### Picking out a crystal with the right defect formation energy from titanium vacancies

Here we search among 13 titanium vacancies for a defect formation energy of 4.123 eV. A result within 0.500 eV counts as a match. We calculate the candidates one after another with PBEsol in the unnamed plane-wave code.

The table below lists the outward shift of the neighbours of each candidate, known from earlier calculations.

```
candidate   crystal structure                                                                   defect  mean outward shift of neighbours (Å)
KLaTi2O6                 Amm2                                             Ti vacancy, cell of 39 atoms                                 0.112
ZrHfTiN3                 Imm2                                             Ti vacancy, cell of 29 atoms                                 0.119
ZrTiSiGe                   Pm                               Ti vacancy (site 4 of 4), cell of 31 atoms                                −0.070
Zr2Ti3                     Cm                               Ti vacancy (site 4 of 6), cell of 29 atoms                                 0.002
ZrTiH2                   Pmmm                                             Ti vacancy, cell of 31 atoms                                −0.151
Ti3CN2                   Immm                               Ti vacancy (site 1 of 2), cell of 29 atoms                                 0.071
SrTiO3                 I4/mcm                                             Ti vacancy, cell of 39 atoms                                 0.092
Ti5Ge3N              P6_3/mcm                               Ti vacancy (8-fold site), cell of 35 atoms                                −0.080
Ba3Ti2TaO9               Cmmm                                             Ti vacancy, cell of 29 atoms                                 0.177
Ti2AlN                   Cmcm  Ti vacancy, −0.5% biaxial strain in the (10-10) plane, cell of 31 atoms                                 0.064
ZrTi3O8                    P2                               Ti vacancy (site 1 of 3), cell of 23 atoms                                 0.181
Ti5Ga4               P6_3/mcm                              Ti vacancy (11-fold site), cell of 35 atoms                                −0.098
TiSi3O8                  P2/m                                             Ti vacancy, cell of 47 atoms                                 0.069
```

Let us use what is already known about titanium vacancies. For these crystals, earlier results show that a larger outward shift of the neighbours mostly comes with a higher defect formation energy, and this helps us decide which candidate to try.

Our first choice is the Ti vacancy in ZrTi3O8, and the calculation gives 15.741 eV. The result is above the target. Moving to a smaller outward shift of the neighbours leads to the Ti vacancy in ZrTiSiGe, whose outward shift of the neighbours is −0.070 Å. The calculation gives 2.680 eV. Too low, so next comes the Ti vacancy in Zr2Ti3 with a larger outward shift of the neighbours of 0.002 Å, giving 1.900 eV. This is further from the target than before, which the rule of thumb did not predict for the Ti vacancy in Zr2Ti3. Clearly, other things besides the outward shift of the neighbours play a part. We keep searching. Since the value is too low, a crystal with a larger outward shift of the neighbours is chosen next. This is the Ti vacancy in Ti2AlN, with 0.064 Å, and it gives 3.847 eV. This lies close enough to 4.123 eV, so the search ends with this crystal after four runs.